I search 9 crystals of space group P2_12_12_1 for a band gap of 0.99 eV ± 0.10 eV, calculating one candidate after another with PBE in GPAW. The mean atomic mass is already known for each candidate, as listed below.

| candidate | mean atomic mass (u) |
|---|---|
| Cs2Se5 | 94 |
| K2Se5 | 68 |
| PdPBr | 72 |
| Ag2Se | 98 |
| PdAsBr | 87 |
| Rb2Se5 | 81 |
| TeO2 | 53 |
| Cu3BiS3 | 71 |
| AlH3O3 | 11 |

For crystals of space group P2_12_12_1, earlier results show mean atomic mass and band gap mostly moving in opposite directions: a higher mean atomic mass usually means a smaller band gap. I pick candidates accordingly.

I start with PdPBr, which gives 0.15 eV. Too low. I pick K2Se5, with a lower mean atomic mass of 68 u, and get 1.00 eV. It matches the target of 0.99 eV, and I stop after two runs.